**A search among crystals of space group P-6m2 for a chosen mean nearest-neighbour distance**

Of 8 crystals of space group P-6m2, the aim was to identify one with a mean nearest-neighbour distance of 2.5125 Å, to within 0.0300 Å. The mean nearest-neighbour distance was obtained with LDA in SIESTA, candidate by candidate.

The mean atomic mass of each candidate was already known and is listed in the following table.

```
candidate	mean atomic mass (u)
Nb3CN2	53.12
CdSiN2	42.13
CdPbTe2	143.70
Y5AlN6	46.30
WMo3Te8	124.37
AlBC	16.60
TaWTe4	145.86
Al2SeS	41.25
```

In selecting candidates, I relied on the trend found earlier for crystals of space group P-6m2: those with a higher mean atomic mass mostly showed a larger mean nearest-neighbour distance. The calculation for Y5AlN6, the first candidate, gave 2.1977 Å. Since the result was too low, the next candidate was chosen with a higher mean atomic mass. This was WMo3Te8 (124.37 u), which gave 2.7185 Å. As the result lay above the target, Nb3CN2 was taken next for its lower mean atomic mass of 53.12 u, and it gave 2.2070 Å. No candidate was found to meet the requirement. From the computed values and the search rule, the mean atomic mass of the wanted crystal was expected to lie between 53.12 u and 124.37 u. None of the candidates not yet calculated fell there. The best result remained 2.7185 Å, obtained for WMo3Te8, after three runs in total.